Finding the biaxial strain in the (0001) plane that gives InSe (R3m) its wanted mean nearest-neighbour distance

This search asks at which biaxial strain in the (0001) plane InSe (R3m) reaches a mean nearest-neighbour distance of 2.605 Å, within 0.001 Å. VASP 6.6.1 with HSE06+D3(BJ) supplies the values. The available runs use -3, -2, -1 and 0 %, and nothing lies in between.

We start at 0 % and obtain 2.622 Å. The current result is too high. Since stretching a crystal usually moves its atoms apart, the next run moves to -1 %, which gives 2.613 Å. Drawing a straight line through the last two results, we expect the target at about -1.9 %. The closest setting we can use is -2 %, which yields 2.605 Å. That is close enough to the target of 2.605 Å, and the search ends here.